**Which biaxial strain in the (11-20) plane gives Tl9Sb2AsS9 (P3m1) the required volume per atom**

The task is to find the biaxial strain in the (11-20) plane at which the volume per atom of Tl9Sb2AsS9 (P3m1) reaches 30.9 Å³, within 0.1 Å³. PBE calculations in VASP provide the answer. The available runs cover 0, +1, +2 and +3 % and no settings in between.

Starting at 0 %, the result is 30.1 Å³. The current result is too low, and stretching a crystal usually gives it more volume. The search therefore tries +1 % next and obtains 30.5 Å³. From the last two runs, a linear estimate gives about +2.0 %. The closest setting is +2 %, and it gives 30.9 Å³. That result meets the tolerance, and the search ends after three runs.